Finding the pressure at which NaI (rock salt) reaches a target minimum direct gap

The task is to find the pressure at which NaI (rock salt) has a minimum direct gap of 5.76 eV, to within 0.01 eV. Each run uses G0W0@PBE in ABINIT. Before these calculations, all structures were relaxed with a different method, PBEsol. Runs can only be done at 0, 0.5, 1, 1.5 and 2 GPa. Nothing in between is available.

Starting at 0.5 GPa, the calculation returns 5.71 eV.

Too low so far, and one run alone gives no direction. At 0 GPa, the second run yields 5.64 eV.

A straight line through the last two runs reaches the target at about 0.86 GPa. The nearest available setting is 1 GPa, which gives 5.76 eV.

That is close enough to the target of 5.76 eV, so the search stops here after three runs.